Adjusting share of S replaced by O to reach a set volume per atom for Lu2S3 (R-3c)

This report covers a search for the share of S replaced by O that gives Lu2S3 (R-3c) a volume per atom of 22.824 Å³ within 0.500 Å³, based on PBEsol calculations in the unnamed plane-wave code. Only 0, 16.7, 66.7, 83.3 and 100 % are available as settings for the runs.

The initial calculation is made at 66.7 % and returns 16.026 Å³. Below target. A run at 16.7 % is added to determine the direction and returns 21.066 Å³. The change was in the right direction but too small, so 0 % is run next and gives 23.064 Å³. That meets the target of 22.824 Å³ within the set tolerance, so no further runs are needed.